### Search for a given transverse speed of sound among crystals of space group P-42m

Calculations with PET-OMat-S+D3(BJ) in UPET, done one candidate at a time, are used to find which of 9 crystals of space group P-42m has a transverse speed of sound of 1.52 km/s within 0.05 km/s. From earlier calculations, the volume per atom of every candidate is already known:

| candidate | volume per atom (Å³) |
|---|---|
| Cd4TeSe2S | 29.21 |
| AlGa2BN4 | 9.64 |
| Ga5CuS8 | 20.18 |
| Cd4Te2SeS | 30.65 |
| In4Sb2AsP | 30.94 |
| Mg4Te2SeS | 28.17 |
| Zn4Te2SeS | 24.50 |
| Zn4TeSe2S | 23.16 |
| In4SbAs2P | 29.37 |

For crystals of space group P-42m, earlier results show that the transverse speed of sound is mostly lower where the volume per atom is larger. This rule guides which candidate comes next. The first candidate is Zn4TeSe2S, with a transverse speed of sound of 2.27 km/s. With the result too high, Mg4Te2SeS is chosen for its larger volume per atom of 28.17 Å³. It returns 1.97 km/s. Too high a value calls for a larger volume per atom. The candidate Cd4Te2SeS, with 30.65 Å³, is calculated next and gives 1.52 km/s. The search ends here, since this crystal meets the target of 1.52 km/s.